The question was at which biaxial strain in the (001) plane the in-plane stress of TaNb2CN2 (Imm2) reached −9.9 GPa, within 2.0 GPa. I answered it with calculations using r2SCAN in VASP. The set of settings open to calculation was -3, -1.5, +1.5 and +3 %, and nothing else.

At +3 %, the first result was 15.0 GPa. The result so far was too high, and more stretching needs more tensile stress. That pointed to −1.5 % as the next setting, which gave −9.3 GPa. Since that was close enough to −9.9 GPa, no further runs were needed.